### What pressure gives Ba2LaTaO6 (C2/m) the wanted lattice parameter c

Aim of these runs: find the pressure at which the lattice parameter c of Ba2LaTaO6 (C2/m) comes to 6.10 Å within 0.01 Å. Method: HSE06, program: the unnamed code. My calculations are restricted to 0, 2.5, 5 and 10 GPa, so the answer has to come from those runs.

The first setting I try is 0 GPa. Result: 6.15 Å. The last result is too high, and pressure usually shortens the lattice parameters. I therefore chose 5 GPa as the next setting. Result: 6.10 Å. The result matches the target of 6.10 Å closely enough, so I end the search.